This example asks at which pressure the mean nearest-neighbour distance of BaCaHf2O6 (Pmm2) equals 2.166 Å, to within 0.001 Å. We answer it by calculations in CP2K with PBE. Calculations are available only at the following settings: 0, 2, 4 and 6 GPa.

At 6 GPa, the first calculation gives 2.155 Å.

The value so far is too low. Since pressure usually brings the atoms closer together, the next setting should lie on the side this indicates, so we try 2 GPa. It gives 2.165 Å.

That is close enough to 2.166 Å, and the search stops after two runs.